Matching a required effective hole mass within crystals of space group C2/m

Objective: identify which of 14 crystals of space group C2/m has an effective hole mass of 0.39 mₑ, within 0.05 mₑ. The effective hole mass is calculated with PBE in VASP, one candidate at a time.

Candidate band gaps from earlier calculations are tabulated below.

<table>
<tr><th>candidate</th><th>band gap (eV)</th></tr>
<tr><td>Y5InN6</td><td>0.7</td></tr>
<tr><td>Ca4AsPI2</td><td>1.6</td></tr>
<tr><td>YSc6InN8</td><td>0.4</td></tr>
<tr><td>Rb2LaLuS4</td><td>2.4</td></tr>
<tr><td>ZrSiGe4N8</td><td>0.7</td></tr>
<tr><td>Sc4In3N7</td><td>1.4</td></tr>
<tr><td>Mg4ZnSe5</td><td>1.0</td></tr>
<tr><td>KSn2BiO6</td><td>1.9</td></tr>
<tr><td>Cs2LaLuS4</td><td>2.3</td></tr>
<tr><td>LiHf2BiO6</td><td>3.2</td></tr>
<tr><td>ZnTl2SiS4</td><td>0.8</td></tr>
<tr><td>Sc2AlInN4</td><td>1.6</td></tr>
<tr><td>Ti3Bi4O12</td><td>1.8</td></tr>
<tr><td>K2LaLuS4</td><td>2.5</td></tr>
</table>

The choice of candidate follows a trend seen in earlier results for crystals of space group C2/m. There, a larger band gap mostly comes with a larger effective hole mass.

KSn2BiO6 is calculated first. Its effective hole mass is 1.36 mₑ. The result is above the target, so the next candidate has a smaller band gap: YSc6InN8, at 0.4 eV. It gives 0.39 mₑ. This crystal meets the target of 0.39 mₑ within tolerance. The search ends after two runs.